The task: find the pressure at which NaHO (Cmcm) has a volume per atom of 9.09 Å³, within 0.10 Å³. We calculate with SevenNet-0 in SevenNet. We restrict the search to 0, 1.5, 3 and 6 GPa, since these are the only settings at which a run is possible.

At 0 GPa, our first run yields 11.26 Å³.
The value so far is too high. Since pressure lowers the volume per atom, we move to 3 GPa, which gives 10.18 Å³.
If we draw a straight line through the last two results, it hits the target near 6.0 GPa. At 6 GPa, the nearest setting, we obtain 9.14 Å³.
That value lies close enough to the target, 9.09 Å³, and we stop after three runs.